**Matching the lattice parameter c of WMo2C3 (P-6m2) to a target by changing the pressure**

This section finds the pressure that gives WMo2C3 (P-6m2) a lattice parameter c of 8.453 Å. The tolerance is 0.003 Å. r2SCAN calculations in the unnamed plane-wave code are used. Only the settings 0, 3, 6 and 9 GPa can be used.

The search begins at 0 GPa, which gives 8.473 Å. The last result is too high, and pressure usually shortens the lattice parameters. The next setting is 6 GPa. It yields 8.437 Å.

From a straight line through the last two points, the target lies at about 3.3 GPa. The run at 3 GPa gives 8.455 Å. This lies within the tolerance. The search stops here, after three runs.

Table of all runs, in the order carried out:

| pressure (GPa) | c (Å) |
|---|---|
| 0 | 8.473 |
| 6 | 8.437 |
| 3 | 8.455 |